### Candidate search for a specified volume per atom among crystals of space group Pm-3m

Calculations with OFR2 in VASP 6.6.1 were run on one candidate at a time to find which of 12 crystals of space group Pm-3m had a volume per atom of 30.64 Å³, within 0.50 Å³.

The candidates and their known mean atomic mass were as follows.

```
candidate	mean atomic mass (u)
Zn3SnO	66.2
Ca3GaO	41.2
Ba3GaO	99.5
Ni3PtSi8	49.7
SrCa3O4	34.0
Ca3SnO	51.0
Ti3VN4	31.3
Al4SbAs3	56.8
Sr3GaO	69.7
Sr3CaO4	45.9
Cd3SnO	94.4
Al4Sb3As	68.5
```

In earlier results for crystals of space group Pm-3m, a larger volume per atom was mostly found where the mean atomic mass was higher. This trend guided the search.

The first calculation, for Sr3GaO, gave 26.31 Å³. The value was too low. The search moved to a higher mean atomic mass with Cd3SnO (94.4 u), which gave 19.95 Å³. Cd3SnO went against the expected trend, moving the result away from the target. Since mean atomic mass did not account for this alone, the search continued. Being too low, the value called for a crystal with a higher mean atomic mass. Ba3GaO, at 99.5 u, was chosen and gave 30.80 Å³. This crystal was within the tolerance of the target, and the search ended after three runs.